Goal: find which of 9 crystals of space group P-4m2 that contain oxygen has a minimum direct gap of 1.8 eV, within 0.1 eV. The minimum direct gap is calculated for one candidate at a time with LDA in CP2K. Each candidate is listed with its mean atomic mass, which is already known.

```
candidate  mean atomic mass (u)
Zn3CdO4                    46.6
Ca2SO                      32.1
TiSi2SnO8                  29.2
ZrSO                       46.4
Si2SnCO8                   26.2
Si2GeSnO8                  31.3
CaZnO2                     34.4
ZrTi3O8                    30.2
ZrTiO4                     33.8
```

For crystals of space group P-4m2 that contain oxygen, earlier calculations found a smaller minimum direct gap mostly where the mean atomic mass is higher. The next candidate is picked on that basis.

The search begins with ZrTi3O8, whose minimum direct gap is 2.2 eV.

The value lies above the target. A higher mean atomic mass is called for, and Ca2SO, at 32.1 u, gives 2.2 eV.

That is too high, so the next candidate should have a higher mean atomic mass: CaZnO2, with 34.4 u, which gives 2.0 eV.

Since the value is too high, ZrSO is tried next for its higher mean atomic mass of 46.4 u. It gives 1.3 eV.

CaZnO2 gave the closest result, 2.0 eV. By the rule guiding the search and the results so far, the wanted crystal needs its mean atomic mass between 34.4 u and 46.4 u. No untried candidate is in that window, so the search stops after four runs.